Tuning the mean nearest-neighbour distance of FePd2Pt (Heusler) through the pressure

This study searches for the pressure that brings the mean nearest-neighbour distance of FePd2Pt (Heusler) to 2.631 Å, to within 0.002 Å, using PBEsol calculations in GPAW 26.7.0. Only the settings 0, 2, 4, 6 and 8 GPa were available for the runs.

The search begins at 0 GPa, with a result of 2.655 Å. At this point the result is too high. It is known that pressure usually brings the atoms closer together. This points the search toward 4 GPa, where the value is 2.638 Å.

From the last two runs, a linear estimate puts the target at about 5.6 GPa. The closest setting available is 6 GPa, and there the result is 2.631 Å. This meets the target of 2.631 Å within the tolerance, so the search stops after three runs.